Finding the biaxial strain in the (0001) plane that gives Si3GePb2C4 (P3m1) a chosen density

At which biaxial strain in the (0001) plane does Si3GePb2C4 (P3m1) reach a density of 6.70 g/cm³, within 0.01 g/cm³? We answer this with rev-vdW-DF2 calculations in VASP 6.6.1. Runs can only be done at -0.75, 0, +0.75 and +1.5 %.

Starting at 0 %, the calculation yields 6.80 g/cm³. The value so far is too high. Since stretching a crystal usually lowers its density, the next run uses +1.5 %, which gives 6.61 g/cm³. Next, a linear estimate: about +0.79 %. The nearest available setting is +0.75 %, and it gives 6.70 g/cm³. The target of 6.70 g/cm³ is thus met within the tolerance after three runs.